# Picking, from crystals that contain magnesium, a crystal with a chosen phonon-limited electron mobility at 300 K

Suppose a phonon-limited electron mobility at 300 K of 461 cm²/(V s) is required, within 10 cm²/(V s). Which of 11 crystals that contain magnesium provides it? We calculate candidates one at a time, using Quantum ESPRESSO with PBEsol. The mobility also draws on other calculations: HSE06 bands from VASP, and GGA electron–phonon couplings from Quantum ESPRESSO. Earlier calculations give the following values of effective electron mass for the candidates.

| candidate | structure | electron mass (mₑ) |
|---|---|---|
| MgZnSe2 | P3m1 | 0.127 |
| CaMg2N2 | P-3m1 | 0.218 |
| MgO | wurtzite | 0.340 |
| MgS | rock salt | 0.342 |
| MgCdS2 | R3m | 0.184 |
| Mg2ZnO3 | I4/mmm | 0.291 |
| MgZnO2 | P-4m2 | 0.261 |
| MgH2 | rutile | 0.478 |
| MgZnO2 | P3m1 | 0.257 |
| MgTe | zinc blende | 0.165 |
| MgSe | rock salt | 0.288 |

Since earlier results for crystals that contain magnesium show that a larger effective electron mass mostly comes with a lower phonon-limited electron mobility at 300 K, the effective electron mass serves as a guide.

A first calculation on MgTe returns 442 cm²/(V s). Too low, then. Next is MgZnSe2, whose effective electron mass of 0.127 mₑ is smaller, and it yields 458 cm²/(V s). Since this crystal meets the target, the search is complete after two runs.